**ScRu (CsCl type): bulk modulus controlled by share of Ru replaced by Al**

The target is a bulk modulus of 158.13 GPa for ScRu (CsCl type), to within 4.00 GPa. The setting varied is share of Ru replaced by Al, and each run uses PBEsol in the unnamed code. Of all possible settings, only 0, 25, 50, 75 and 100 % are covered by calculations.

At 50 %, the starting point, the result is 118.22 GPa. Too low, and with only one point the trend is unknown. A run at 100 % gives 81.93 GPa.

The direction was wrong. At 0 %, on the other side, the result is 156.28 GPa. The search is complete after three runs, since the result lies within the tolerance.